A crystal with the wanted effective hole mass among crystals of four elements

Using r2SCAN in the unnamed code, we calculate the effective hole mass of 15 crystals of four elements one by one until one reaches 1.1 mₑ within 0.1 mₑ. The structures used here had been relaxed with PBEsol. The band gap of each candidate is known from earlier calculations:

```
candidate    structure  band gap (eV)
Al2In4Sb3P3         Cm          0.534
Ca2ZrHfS6       Pmc2_1          0.822
SiGe4SnN8          R3m          2.034
Sc2GaIn2N5         R3m          1.454
TiCdCu2S4        I-42m          0.895
Sc3GaIn2N6        P3m1          1.259
Zn10Te3SeS6         P1          2.143
GaTlTeSe          Amm2          0.712
HfSiSn2O8         P3m1          3.527
LaLuAl2O6       P4/nbm          4.025
Sr2MnGeO6        P-3m1          2.430
SiSn2CO8          P3m1          1.890
MnCd2SiO6        Fm-3m          0.903
ScAl3Ga2N6          Cm          3.615
Al2InAsP2         P3m1          1.692
```

Earlier results for crystals of four elements show that those with a larger band gap mostly have a larger effective hole mass. This guides the choice.

ScAl3Ga2N6 comes first and gives 2.8 mₑ. Above target. The next candidate, SiSn2CO8, has a smaller band gap of 1.890 eV and gives 3.7 mₑ. The result for SiSn2CO8 runs against the rule of thumb, showing that band gap is not the only factor. We continue. Since the value is too high, we pick GaTlTeSe, whose band gap is smaller at 0.712 eV. The result is 0.5 mₑ. A straight line through the last two results meets the target at a band gap of about 0.933 eV, so we calculate MnCd2SiO6, the nearest remaining at 0.903 eV, and get 1.3 mₑ. This is too high, so next is a crystal with a smaller band gap: Ca2ZrHfS6, with 0.822 eV. It gives 0.7 mₑ. The value falls short, so we choose a larger band gap. TiCdCu2S4, with 0.895 eV, gives 1.1 mₑ. This crystal fits the target within tolerance, so the search stops here.